Selecting from crystals of space group P-62m that contain germanium by formation energy

r2SCAN calculations in the unnamed plane-wave code, one candidate at a time, are used to find which of 9 crystals of space group P-62m that contain germanium reaches a formation energy of -0.683 eV/atom within 0.010 eV/atom.

The mean nearest-neighbour distance of each candidate is known from earlier calculations, as listed below.

<table>
<tr><th>candidate</th><th>mean nearest-neighbour distance (Å)</th></tr>
<tr><td>ScRhGe</td><td>2.61</td></tr>
<tr><td>TiRuGe</td><td>2.53</td></tr>
<tr><td>ZrTiGe</td><td>2.70</td></tr>
<tr><td>Mo6Si2Ge</td><td>2.56</td></tr>
<tr><td>TiPdGe</td><td>2.56</td></tr>
<tr><td>Ti2Ge</td><td>2.61</td></tr>
<tr><td>Ti3Mo3SiGe2</td><td>2.56</td></tr>
<tr><td>ScCuGe</td><td>2.60</td></tr>
<tr><td>Ti3Nb3SiGe2</td><td>2.60</td></tr>
</table>

Earlier results for crystals of space group P-62m that contain germanium show that a larger mean nearest-neighbour distance mostly goes with a lower formation energy, which guides the choice.

1. For ZrTiGe, the first candidate, the formation energy is -0.834 eV/atom.
2. To raise the result, the next candidate has a smaller mean nearest-neighbour distance: Ti2Ge at 2.61 Å, yielding -0.682 eV/atom.

With this result, the crystal matching -0.683 eV/atom is found.